For SnSiO4 (Cmmm), the strain along [100] under uniaxial stress is varied until the mean nearest-neighbour distance equals 1.8554 Å within 0.0007 Å. Each run is a PBE calculation in VASP. The set of permitted settings is -1, -0.5, 0, +0.5 and +1 %. Runs outside this set are not possible.

The first run, at +1 %, gives 1.8614 Å. Stretching a crystal usually moves its atoms apart. With the value too high, this points to 0 % as the next setting. Result: 1.8539 Å. With the target between the results at 0 % and +1 %, the intermediate setting +0.5 % is run next and gives 1.8576 Å. The results for the adjacent settings 0 % and +0.5 % enclose 1.8554 Å, yet each lies outside the tolerance. The closest result belongs to 0 % and amounts to 1.8539 Å. Joining the two results by a straight line gives an estimate of about +0.20 % for the target.

The table below lists every run described above, in order of execution.

| strain (%) | mean nearest-neighbour distance (Å) |
|---|---|
| 1 | 1.8614 |
| 0 | 1.8539 |
| 0.5 | 1.8576 |